Zn2Si (antifluorite): the biaxial strain in the (001) plane required for a given maximum zone-centre phonon frequency without LO shift

The biaxial strain in the (001) plane at which the maximum zone-centre phonon frequency without LO shift of Zn2Si (antifluorite) reaches 243.57 cm⁻¹, within 1.00 cm⁻¹, was determined by calculations with r2SCAN in the unnamed code. No runs can be made at settings other than -2, -1, 0, +1 and +2 %.

A value of 235.32 cm⁻¹ was obtained from the first run, at +2 %.

Since the first run already used an extreme setting and its value came out too low, the search could only continue in one direction. The next run was made at 0 %, which gave 243.44 cm⁻¹.

The tolerance is met by this value, so the search was concluded.